The goal is to find which of 12 crystals of three elements has a minimum direct gap of 1.380 eV, within 0.100 eV. The minimum direct gap is calculated with G0W0@PBE in VASP, one candidate at a time. Before these calculations, all structures were relaxed with PBEsol. The mean atomic mass does not need to be calculated. The table lists it for every candidate.

| candidate | structure | mean atomic mass (u) |
|---|---|---|
| HfSnO4 | I4_1/a | 60 |
| LaAlO3 | P3m1 | 43 |
| ZrTiO4 | I4_1/a | 34 |
| Ga3InO6 | R3 | 42 |
| BaAg2S2 | P-3m1 | 83 |
| MgSiO3 | R32 | 20 |
| GaInP2 | P3m1 | 62 |
| Cu3AuO2 | R-3m | 70 |
| Li2ZrN2 | P-3m1 | 27 |
| SiGe3O8 | Immm | 31 |
| ScTaO4 | I-4m2 | 48 |
| KLiTe | P4/nmm | 58 |

Earlier results for crystals of three elements show a trend. Those with a higher mean atomic mass mostly have a smaller minimum direct gap. We use this to guide the choice.

1. The search begins with Ga3InO6. Its minimum direct gap is 3.866 eV.
2. This is too high. The next choice is Cu3AuO2, which has a higher mean atomic mass of 70 u. Its result is 0.895 eV.
3. Following a linear estimate, the target should lie at a mean atomic mass of about 65 u. No remaining crystal is closer to this than GaInP2, at 62 u. Its result is 1.391 eV.

The target of 1.380 eV is met within the tolerance. The search over crystals took three runs.